The task for GeSnSb2Te5 (Cm) is to find the share of Te replaced by Se that brings its volume per atom to 31.904 Å³, within 0.200 Å³, using PBE calculations in CP2K. Available settings for the runs: 0, 40, 60, 80 and 100 %, and no others.

Run 1, at 100 %, comes out at 28.669 Å³.

With the starting run at the edge of the range and its value too low, all remaining candidates lie on one side. Result for 80 %: 29.640 Å³.

Fitting a straight line to the last pair of runs points to about 33 %. At 40 %, the nearest setting on offer, the result is 31.809 Å³.

This meets the tolerance. Search finished.

The table below collects every run so far, in order of execution.

<table>
<tr><th>share replaced (%)</th><th>volume per atom (Å³)</th></tr>
<tr><td>100</td><td>28.669</td></tr>
<tr><td>80</td><td>29.640</td></tr>
<tr><td>40</td><td>31.809</td></tr>
</table>